**La2TeO2 (I4/mmm): mean nearest-neighbour distance against biaxial strain in the (001) plane**

At which biaxial strain in the (001) plane does the mean nearest-neighbour distance of La2TeO2 (I4/mmm) reach 2.6433 Å, within 0.0020 Å? Calculations with PBEsol in VASP 6.6.1 answer this. We can run at 0, +1.5, +3 and +4.5 %. No other settings are possible.

The first run, at 0 %, gives 2.5981 Å.

So far the result is too low. Since stretching a crystal usually moves its atoms apart, the next run uses +1.5 %. The result is 2.6132 Å.

A straight line through the last two runs reaches the target at about +4.5 %. The nearest available setting is +4.5 %. It gives 2.6434 Å.

This is close enough to the target of 2.6433 Å. The search is complete.